### Looking for the strain along [010] under uniaxial stress that gives Ge8Te3Se4S (Pm) the wanted band gap

Looking for the strain along [010] under uniaxial stress that puts the band gap of Ge8Te3Se4S (Pm) at 0.48 eV to within 0.01 eV, using rev-vdW-DF2 calculations in VASP 6.6.1. The available settings are limited to 0, +1.5, +3 and +4.5 %, and the answer must be sought among these.

At 0 % the first run comes out at 0.41 eV. First run was at the edge of the available settings, and the value fell short. That leaves only settings on one side to try. Running +1.5 % next: 0.48 eV. Good enough. At +1.5 % the result is 0.48 eV, so we stop here after two runs.